Target electron affinity for Si (diamond): search over thickness of a hydrogen-capped film with (111) faces

At which thickness of a hydrogen-capped film with (111) faces does the electron affinity of Si (diamond) come to 3.432 eV, within 0.020 eV? Calculations with SCAN in VASP are used to answer this. Structural relaxation preceded these calculations and was carried out with r2SCAN. Calculations are available only at the following settings: 6.3, 9.4, 12.6 and 15.7 Å.

At 15.7 Å, the first run yields 3.775 eV. The first run used the extreme setting at one end of the available range, and its value was already too high. Only settings on one side of it could therefore bring the value down, and the next run used 9.4 Å, which gave 3.638 eV.

Not far enough yet, though in the right direction. At 6.3 Å, further along, the result is 3.434 eV. This lies within the tolerance of the target value, and the search ends here.